We want the biaxial strain in the (11-20) plane at which Pr2SO2 (P-3m1) has a density of 6.50 g/cm³, within 0.01 g/cm³. To find it, runs are made with PBEsol in VASP. The choice of settings is limited to 0, +0.5, +1 and +1.5 %, and no further values can be calculated.

The first run, at 0 %, gives 6.58 g/cm³.

So far the result is too high. Given that stretching a crystal usually lowers its density, the setting on the side indicated is +1 %, and it yields 6.50 g/cm³.

The value lies inside the tolerance, so the search finishes with two runs.